## Setting the mean nearest-neighbour distance of ZnBeS2 (R3m) by biaxial strain in the (0001) plane

The task is to determine the biaxial strain in the (0001) plane that brings the mean nearest-neighbour distance of ZnBeS2 (R3m) to 2.171 Å within 0.001 Å. All runs use PBEsol in the unnamed code. The set of permitted settings is 0, +1, +2 and +3 %. Runs outside this set are not possible.

A first calculation at +2 % returns 2.164 Å.

Value so far: too low. Known behaviour: stretching a crystal usually moves its atoms apart. Next setting: +3 %, result 2.171 Å. The target of 2.171 Å is met within tolerance, and the search stops here.